Problem: at which shear strain between [1-100] and [11-20] does the mean nearest-neighbour distance of GeTe (R3m) reach 2.819 Å, to within 0.001 Å? We answer this with PBEsol calculations in VASP 6.6.1. Keep in mind that calculations are available only at 0, +1.5, +3 and +4.5 %, so the answer has to be one of these settings.

The first run, at 0 %, gives 2.833 Å.

Result of the first run, at an extreme setting: too high. Settings on one side are therefore excluded, and +3 % is run next. It gives 2.819 Å.

The target is met within the tolerance, and the search is complete.